We seek, among 9 crystals of space group C2/c, a crystal with a band gap of 4.26 eV. A deviation of 0.10 eV is accepted. Each candidate is calculated separately with PBE, using SIESTA. The geometries were not relaxed with the same method. They had been relaxed with r2SCAN in advance.

We already know the mean atomic mass of all candidates. It is listed below.

```
candidate,mean atomic mass (u)
MgZn2,51.7
MgZnSi2O6,24.2
LuTaO4,70.0
BaSe2,98.4
HfSnS4,70.9
CsLuC2O6,42.8
Sc2Al2InN5,32.9
Sc3InN4,38.2
BaSrZrHfO6,59.1
```

Earlier results suggest a rule that holds for crystals of space group C2/c. Where the mean atomic mass is higher, the band gap is mostly smaller. We follow this rule in choosing candidates.

1. We begin with BaSrZrHfO6. The result is 3.53 eV.
2. The value is too low. A lower mean atomic mass is called for, so MgZn2 comes next (51.7 u). The result is 0.00 eV.
3. Contrary to the guide, MgZn2 took us further from the target. Evidently the mean atomic mass does not decide everything. We go on. As the result falls short of the target, the next candidate has a lower mean atomic mass. This is MgZnSi2O6, at 24.2 u, which gives 4.34 eV.

With this result the target is met. The search ends here.